Sought is the biaxial strain in the (001) plane that brings the strain normal to the plane of TaNbP2 (Pc) to 1.05 %, to within 0.20 %, as calculated with PET-OMat-S+D3(BJ) in UPET 0.3.1. Runs can be done only at -2, -1, +1 and +2 %.

At -2 %, the first run gives 1.96 %. Next step: -1 %, chosen because the value is too high and a crystal that is stretched in a plane usually gets thinner across it. This run gives 0.93 %.

The search therefore ends here, after two runs, with a result close enough to 1.05 %. By interpolation, the setting for exactly 1.05 % is about -1.12 %.